We look for the pressure that gives Si9Ge (Cm) a lattice parameter b of 3.847 Å, within 0.004 Å. Each run is a SevenNet-l3i5 calculation in SevenNet 0.13.0. Runs were possible at a fixed set of settings only. These were 0, 1.5, 3 and 6 GPa.

A first calculation at 0 GPa gives 3.885 Å. The search tries 3 GPa next and gets 3.845 Å. The reason for this choice is simple. The value was too high, and pressure usually shortens the lattice parameters. This is close enough to the target of 3.847 Å. The search stops after two runs. To hit 3.847 Å exactly, the setting would be roughly 2.85 GPa, judging by interpolation between the runs.